The goal is a band gap of 4.22 eV, within 0.20 eV, and the candidates are 11 crystals that contain silicon. Calculations with PBE in CP2K are done for one candidate at a time. All calculations used structures that had been relaxed beforehand with r2SCAN.

The table below lists the mean atomic mass of each candidate, which is already known.

| candidate | structure | mean atomic mass (u) |
|---|---|---|
| PdPt3Si2Ge2 | Pm | 111.64 |
| ZrSiO4 | P2_1/c | 30.55 |
| Tl6SiGeF14 | Cmmm | 72.41 |
| Ta2W2Si7Ge | Imm2 | 83.23 |
| SiGe2SnO8 | Pm | 35.00 |
| HfSiS4 | I4_1/amd | 55.80 |
| SiGeSn2O8 | C2/m | 38.84 |
| Zr2HfNbSi4 | Pm | 70.77 |
| Ba2TiSi2O8 | P4bm | 38.98 |
| ZrTaVSi6 | P2 | 54.63 |
| MgSiN2 | R-3m | 20.10 |

The selection is guided by a trend seen in earlier results for crystals that contain silicon: a higher mean atomic mass mostly comes with a smaller band gap.

We start with PdPt3Si2Ge2, which gives 0.00 eV. That is too low. A candidate with a lower mean atomic mass is needed, so SiGeSn2O8 (38.84 u) comes next and gives 1.61 eV. This is too low, so the next candidate has a lower mean atomic mass: MgSiN2, whose mean atomic mass is 20.10 u. It gives 4.30 eV. This crystal meets the requirement, and the search ends here.